A Young's modulus of 70 GPa, within 6 GPa, is looked for among 11 crystals that contain arsenic. Candidates are calculated singly with MACE-MPA-0 in MACE 0.3.16.

From earlier calculations, the following values of volume per atom are available for the candidates:

| candidate | structure | volume per atom (Å³) |
|---|---|---|
| AlIn3SbAs3 | R3m | 29.53 |
| Fe3Ir3AsP2 | Pm | 13.28 |
| Ta2Nb2AsP3 | Cm | 15.97 |
| Cu2SiGeAs2S2 | R3m | 20.05 |
| Li6BiAs | P4/mmm | 16.59 |
| Al3B2Sb4As | Imm2 | 23.72 |
| GaB6As | C2 | 10.78 |
| AlGaInSb2As | C222 | 23.91 |
| GaAs | wurtzite | 23.70 |
| SiAsPO7 | P2_1 | 10.55 |
| In3AsPN | Cm | 23.30 |

The candidates were chosen with the help of a trend seen in earlier results for crystals that contain arsenic: where the volume per atom is larger, the Young's modulus is mostly lower.

For GaB6As, the first candidate, a Young's modulus of 90 GPa is calculated. Too high a value is found, so the search moves to a larger volume per atom. For Fe3Ir3AsP2, with 13.28 Å³, 159 GPa is obtained. With Fe3Ir3AsP2, the result moved away from the target instead of toward it. The volume per atom is evidently not all that counts, and further candidates are tried. Since the value is too high, a larger volume per atom is looked for. In3AsPN (23.30 Å³) is chosen and gives 67 GPa. The target of 70 GPa is met within the tolerance, so this crystal is the one that was looked for.